# Search among crystals that contain indium for a target band gap

Which of 13 crystals that contain indium has a band gap of 2.219 eV, within 0.100 eV? The search answers this by calculating one candidate at a time with HSE06@PBE in GPAW 26.7.0. These calculations start from structures relaxed with PBEsol. The following table gives the mean atomic mass of each candidate, known beforehand.

| candidate | mean atomic mass (u) |
|---|---|
| MgIn2GeN4 (I-4) | 47.83 |
| GaInP2N4O2 (P1) | 33.45 |
| Al2InBN4 (Pm) | 29.45 |
| YInN2 (R-3m) | 57.94 |
| Al3Ga3InP7 (Cm) | 44.41 |
| ZnIn2S4 (spinel) | 60.47 |
| KInTe2 (I4/mcm) | 102.28 |
| AlIn7O12 (P1) | 51.14 |
| Al3InN4 (P6_3mc) | 31.47 |
| AlGa2In2As3P2 (Cm) | 68.28 |
| Al3InAs4 (I-42m) | 61.93 |
| AlIn2SbP2 (I-4m2) | 73.39 |
| AlIn5B2P8 (Pm) | 54.41 |

Among crystals that contain indium, a higher mean atomic mass mostly goes with a smaller band gap. The search uses this to pick candidates.

Al2InBN4 is calculated first. It gives 3.530 eV. The target is lower than this. A higher mean atomic mass is needed. AlIn5B2P8, with 54.41 u, yields 0.869 eV. A straight line through the last two results puts the target at a mean atomic mass of about 41.75 u. Among the remaining candidates, Al3Ga3InP7 comes nearest, at 44.41 u. It gives 2.176 eV. The tolerance is met. The search ends after three runs.